We ask what biaxial strain in the (100) plane brings the strain normal to the plane of WO3 (P4/ncc) to 0.600 %, allowing a deviation of 0.100 %. The answer is sought through calculations with PBE in VASP 6.6.1. The calculations, however, can be carried out only at the settings -3, -1.5, +1.5 and +3 %, and the answer must therefore be sought among these values.

Starting at +1.5 %, one obtains -0.465 %. It is known that a crystal that is stretched in a plane usually gets thinner across it. With the current value too low, this fixes the side on which the search must continue, and the run with -3 % returned 0.661 %. This lies within the tolerance, and the search ends here.